At what strain along [010] under uniaxial stress does the uniaxial stress of Ta2WCN2 (Amm2) equal -14.941 GPa to within 1.000 GPa? This is determined by r2SCAN+rVV10 calculations in VASP. Only the settings -3, -1.5, +1.5 and +3 % can be computed.

The search begins at -1.5 %, where the value obtained is -7.211 GPa. The current result is too high, and more stretching needs more tensile stress. The search therefore moves to -3 %. Result: -14.812 GPa. The deviation from -14.941 GPa is within the tolerance. The search is complete after two runs.